Goal: which of 11 crystals of space group I-4m2 has a formation energy of -2.9165 eV/atom, within 0.1000 eV/atom? Formation energy calculated one candidate at a time, with SevenNet-l3i5 in SevenNet. Known from earlier runs: the volume per atom of each candidate. See the table.

```
candidate  volume per atom (Å³)
HfTiGe2O8                11.319
MgCd2Se2S                27.712
AlCuAg2                  15.662
LaAgSO                   20.489
Co2PtIr                  13.038
GaSb                     24.156
ZrTiSi2O8                10.671
Si2Ge3C                  18.465
LaNb2InO7                16.680
ZrHfGe2O8                12.005
Ta2Mo2CN                 13.057
```

For crystals of space group I-4m2, a larger volume per atom mostly goes with a higher formation energy. That is from earlier results. We use it to pick the next candidate.

Run 1 is LaAgSO. Its formation energy comes out at -1.5306 eV/atom. Too high. Next comes Ta2Mo2CN, whose volume per atom is smaller at 13.057 Å³. Its result is -0.4218 eV/atom. Ta2Mo2CN moved away from the target, against the rule of thumb. So volume per atom is not all that counts. Search continues. Over target, so smaller volume per atom next. Candidate ZrTiSi2O8, volume per atom 10.671 Å³. Result: -2.9154 eV/atom. This is the crystal we were looking for. The search ends.